Finding a target mean nearest-neighbour distance among crystals of space group Cmcm that contain oxygen

The task was to find a crystal with a mean nearest-neighbour distance of 2.08 Å, within 0.02 Å, among 9 crystals of space group Cmcm that contain oxygen. Calculations used PBE in VASP, one crystal after another. The mean atomic mass did not need calculating. It was known for all candidates, as follows.

| candidate | mean atomic mass (u) |
|---|---|
| SrHgTeO | 108 |
| CuO2 | 32 |
| Li4TiO4 | 16 |
| WMoO6 | 47 |
| CaCuTeO | 62 |
| MgHfO3 | 50 |
| Na2FeO4 | 24 |
| Lu3TaO7 | 74 |
| TaAsO4 | 53 |

Among crystals of space group Cmcm that contain oxygen, a higher mean atomic mass had mostly gone with a larger mean nearest-neighbour distance in earlier results. We used this to choose.

The first candidate was CuO2. Its mean nearest-neighbour distance came out as 1.97 Å.

This was too low. We picked MgHfO3, with a higher mean atomic mass of 50 u. The result was 2.07 Å.

This was the one. It met the target of 2.08 Å, and the search ended after two runs.